The aim here is to find the biaxial strain in the (001) plane that gives TiBr4 (C2/c) a minimum direct gap of 1.71 eV, within 0.01 eV. I ran the calculations with PBE+D3(BJ) in VASP 6.6.1. The available settings are -2.4, -1.2, 0, +1.2 and +2.4 %. No runs are possible between or beyond these values.

The first run, at 0 %, gave 1.77 eV.
The value is too high, and one run alone does not show the direction. A second run at −1.2 % gave 1.73 eV.
That moved toward the target without reaching it. I continued to −2.4 % and got 1.67 eV.
This search ended without a match. −2.4 % and −1.2 % are next to each other among the available settings, and their results enclose 1.71 eV, yet both fall outside the tolerance. I record −1.2 % as the closest, with 1.73 eV. Interpolating linearly between them puts the target at about −1.6 %.